At what share of Se replaced by S does Se (P3_221) reach a density of 5.17 g/cm³, to within 0.10 g/cm³? Calculations with PET-OMat-S+D3(BJ) in UPET answer this. Only the settings 0, 33.3, 66.7, 83.3 and 100 % are available for runs.

At 66.7 %, the first value obtained is 3.34 g/cm³. This is below the target. With only one point, the direction is not yet clear, so we try 100 % next, which gives 2.32 g/cm³. Drawing a straight line through the last two results puts the target at roughly 7 %. We therefore run at 0 %, the closest setting available, and get 5.18 g/cm³. The result lies within the tolerance, which ends the search after three runs.